The aim here is to find the strain along [0001] under uniaxial stress at which MoN (P6_3/mmc) has a density of 9.33 g/cm³, give or take 0.01 g/cm³, using calculations with PBEsol in VASP. Only certain settings are open to the calculations here, namely -0.8, 0, +0.8 and +1.6 %.

We begin at 0 %, which yields 9.29 g/cm³.

At this point the value is too low. It is well established that stretching a crystal usually lowers its density, so -0.8 % is the sensible next step. It gives 9.33 g/cm³. The result is within the tolerance, so the search finishes after two runs.